We sought the biaxial strain in the (100) plane at which the density of TiSn3Se2S6 (C2) reaches 4.48 g/cm³, within 0.01 g/cm³. The density was calculated with PBEsol in VASP. Only -1.6, -0.8, 0, +0.8 and +1.6 % are available as settings for the runs.

The run at 0 % gives 4.52 g/cm³. The current result is too high. Because stretching a crystal usually lowers its density, the search moved to +0.8 %, which gave 4.48 g/cm³. The result is close enough to 4.48 g/cm³, so no further runs were needed.